### Searching crystals that contain nitrogen for a given mean nearest-neighbour distance

Which of these 11 crystals that contain nitrogen has a mean nearest-neighbour distance of 1.7504 Å, within 0.0100 Å? We find out by calculating one candidate after another with PBE in SIESTA.

The mean atomic mass of every candidate is already known:

```
candidate,structure,mean atomic mass (u)
ZnRu3N,Pm-3m,76.5
Nb2VN3,P-6m2,46.5
ScGaB2N4,P-42m,24.0
TiMoN,P2_1/c,52.6
InAlN2,Cm,42.5
Ti4Ta2CN,P-3m1,72.4
Rb2Zr2Au2PN3,Fmm2,82.0
Hf2TiWN4,P2/m,80.6
YGa2N3,Immm,45.1
ScIn3N4,P-43m,55.7
Hf3Mo3CN5,P2/m,75.4
```

Earlier results for crystals that contain nitrogen show that those with a higher mean atomic mass mostly have a larger mean nearest-neighbour distance. That guides the choice here.

Nb2VN3 first. Its mean nearest-neighbour distance is 2.1740 Å. Above target. Next is ScGaB2N4, with a lower mean atomic mass of 24.0 u. Result: 1.7481 Å. That settles it. This crystal is the one looked for.